**AlBN2 (Cm): finding the biaxial strain in the (001) plane that gives the wanted mean nearest-neighbour distance**

This report tracks a search: we vary the biaxial strain in the (001) plane for AlBN2 (Cm) until its mean nearest-neighbour distance reaches 1.594 Å within 0.001 Å, calculating with rev-vdW-DF2 in Quantum ESPRESSO 7.5. We restrict the search to -1, -0.5, 0, +0.5 and +1 %, since the setup allows runs at these settings only.

The first run, at -1 %, gives 1.587 Å. The last run leaves the value too low. It is known that stretching a crystal usually moves its atoms apart. Accordingly, the next run takes -0.5 %, giving 1.589 Å. The change goes the right way but does not reach the target yet. A run further on, at +0.5 %, gives 1.594 Å. The value is close enough to 1.594 Å, so no further runs follow.